The aim is to find the biaxial strain in the (001) plane at which the maximum zone-centre phonon frequency without LO shift of Ba2TiSnO6 (Fm-3m) reaches 766.70 cm⁻¹, within 2.00 cm⁻¹. This is determined by a series of PBEsol calculations in VASP 6.6.1. Calculations are available only at the following settings: -2.25, -1.5, -0.75 and 0 %.

The search begins at -1.5 %, where the result is 781.95 cm⁻¹. As the result exceeds the target and its dependence on the setting is not yet known, a second point is taken at 0 %, which gives 753.07 cm⁻¹. The last two results, joined by a straight line, point to about -0.71 %. Calculation at the nearest available setting, -0.75 %, returns 765.35 cm⁻¹. The result lies within the tolerance, so the search is concluded.